## Dependence of the density of states near the Fermi level of Ti2FeSe2S2 (C2/m) on pressure

Sought: the pressure that gives Ti2FeSe2S2 (C2/m) a density of states near the Fermi level of 0.502 states/eV per atom ± 0.007 states/eV per atom. Method: RPBE. Program: Quantum ESPRESSO. Structures: relaxed with PBEsol prior to the calculations reported here. Calculations are available only at 0, 5, 10 and 20 GPa.

At 0 GPa, the calculation yields 0.558 states/eV per atom.

The value from the first run, taken at the outermost setting, was too high. This left one side of the range open, and 5 GPa was tried next, with the result 0.505 states/eV per atom.

This satisfies the tolerance for the target value 0.502 states/eV per atom, and the search ends after two runs.